## Na3LiS4 (P3m1): the biaxial strain in the (0001) plane required for a prescribed band gap

Calculations at the PBEsol+D3(BJ) level in SIESTA were used to locate the biaxial strain in the (0001) plane at which Na3LiS4 (P3m1) attains a band gap of 1.073 eV, to within 0.010 eV. Runs can be carried out only at -2, -1, 0, +1 and +2 %, with no intermediate settings.

At 0 %, the initial run returns 1.133 eV. Being too high, this value called for a second run to establish the direction, and at +1 % we find 1.185 eV. According to a linear estimate from the last two runs, the target is reached at about -1.2 %. At -1 %, the closest available setting, we find 1.073 eV. This agrees with the target of 1.073 eV within the tolerance, and the search therefore ends here.